The bulk modulus of Al2AgAu (P-1) depends on the share of Ag replaced by Pt. Target: 118.5 GPa, tolerance 1.0 GPa. Each run is a PET-OMat-S calculation in UPET. The calculations cover 25, 50, 75 and 100 %. No other settings are available.

Start at 75 %. Result: 110.4 GPa.

That is too low. One run does not show which way to go, so a second run is made at 50 %. It gives 104.9 GPa.

Wrong direction. We move to the other side, to 100 %. Result: 118.2 GPa.

This falls within the tolerance, and the search is done.